I looked for the share of Te replaced by Se that brings the lattice parameter a of ZnTe (zinc blende) to 5.9793 Å, within 0.0200 Å, using Stillinger-Weber in LAMMPS and trying one setting after another. Bear in mind that the calculations can be set up at 0, 25, 50, 75 and 100 % and at no other settings.

My starting point was 50 %, and the result there was 5.8979 Å. The value was too low. A single run says nothing about the direction, so the second run went to 25 %, where the result was 5.9920 Å. Since this lies within the tolerance, the search was complete after two runs. Interpolating between the runs, exactly 5.9793 Å would be reached at about 28.4 %.